For LiAlS2 (P3m1), the biaxial strain in the (0001) plane is sought that yields a mean nearest-neighbour distance of 2.246 Å, with a tolerance of 0.002 Å. Answers are obtained from PBEsol calculations carried out with Quantum ESPRESSO. The set of settings at which runs were possible comprises -3, -1.5, 0, +1.5 and +3 % and no others.

The first run, at 0 %, gives 2.229 Å. The current value is too low. As stretching a crystal usually moves its atoms apart, the appropriate next setting is +1.5 %, for which the calculation returned 2.239 Å. From a linear estimate through the last two points, the target is expected near +2.6 %. We therefore run at +3 %, the closest available setting, and obtain 2.250 Å. The target of 2.246 Å lies between the results for +1.5 % and +3 %, which are neighbouring settings, but neither result falls within the tolerance. The closer of the two is +3 %, at 2.250 Å. Linear interpolation between them reaches the target at approximately +2.5 %.